To find the biaxial strain in the (0001) plane at which MgCd2O3 (P-3m1) attains a maximum zone-centre phonon frequency without LO shift of 494.84 cm⁻¹, within 1.00 cm⁻¹, we performed a series of MACE-MPA-0 calculations with MACE 0.3.16. Since runs are possible only at -2, -1, 0, +1 and +2 %, the answer is restricted to these values.

We began at 0 %, where the calculation yields 490.58 cm⁻¹.
This value is too low, and since a single run does not show in which direction to proceed, a second calculation was performed at −1 %, giving 497.44 cm⁻¹.
Between the neighbouring settings −1 % and 0 % the result passes the target of 494.84 cm⁻¹, yet neither setting gives a value within the tolerance, so the search concluded without a match. The nearer result belongs to −1 % (497.44 cm⁻¹), and interpolating linearly suggests the target would be met at about −0.6 %.